Al2GaInSb4 (Pmm2): finding the pressure that gives the wanted lattice parameter c

At what pressure does the lattice parameter c of Al2GaInSb4 (Pmm2) reach 6.189 Å, within 0.007 Å? We answer this with PET-OMAD-S calculations in UPET. Keep the available settings in mind. They are 0, 1, 2, 3 and 4 GPa, and nothing in between.

At 0 GPa, the first run gives 6.232 Å. With the value too high, we look to what we know: pressure usually shortens the lattice parameters. This points to 2 GPa, which gives 6.154 Å. Draw a straight line through the last two results. It hits the target near 1.1 GPa. We run at 1 GPa, the closest setting we have, and get 6.192 Å. This is close enough to the target of 6.189 Å, and we stop after three runs.